The aim is to identify one of 9 crystals that contain selenium with a band gap of 3.634 eV, accurate to 0.070 eV, and B1WC calculations in VASP are carried out candidate by candidate. Listed below is the known mean atomic mass of each candidate crystal.

```
candidate,structure,mean atomic mass (u)
InCuSe2,I-42d,84
NaAlSe2,I-42d,52
ScCuSe2,I-42d,67
Sn4TeSeS6,R3m,73
Mg3ZnTeSe2S,Amm2,57
MgAg2GeSe4,I-4,79
Sn2SeS3,R-3m,69
AlAgSe2,I-42d,73
NaAl2AgSe4,I-4,63
```

Among crystals that contain selenium, earlier results indicate that a higher mean atomic mass mostly goes together with a smaller band gap, which served as a guide in selecting the next candidate.

Calculated first, InCuSe2 has a band gap of 0.731 eV. Too low a result leads next to NaAlSe2, whose mean atomic mass of 52 u is lower, and the calculation gives 3.625 eV. This crystal is therefore the one that was sought, and the search ended there.